Calculations with PBEsol in GPAW 26.7.0, one candidate at a time, look for a band gap of 2.8 eV within 0.1 eV among 11 crystals that contain tellurium. Known mean nearest-neighbour distances of the candidates, taken from earlier calculations, are listed below.

| candidate | mean nearest-neighbour distance (Å) |
|---|---|
| K3SbTe4 (I-43m) | 3.00 |
| Hg4Te3Se (P-4m2) | 2.77 |
| RbPTeH2O3 (Cm) | 1.58 |
| SnPb2TeS2 (Immm) | 2.94 |
| CdSnTe2 (P4/mmm) | 3.06 |
| LiScTeSe (R3m) | 2.63 |
| Cu3SbTe4 (Pm-3m) | 2.84 |
| Ge4Te3Se (Pm) | 2.74 |
| Mg3Te2Se (P-6m2) | 2.87 |
| Mg2TeSe (R3m) | 2.63 |
| Zn3Cd3Te2Se3S (Cm) | 2.48 |

For crystals that contain tellurium, earlier results link a larger mean nearest-neighbour distance mostly to a smaller band gap. The choice of candidates follows this. Cu3SbTe4 first. Its band gap comes out as 0.0 eV. Since the result falls short, the next pick has a smaller mean nearest-neighbour distance: RbPTeH2O3 at 1.58 Å, yielding 2.9 eV. This crystal is the one looked for, and the search ends here.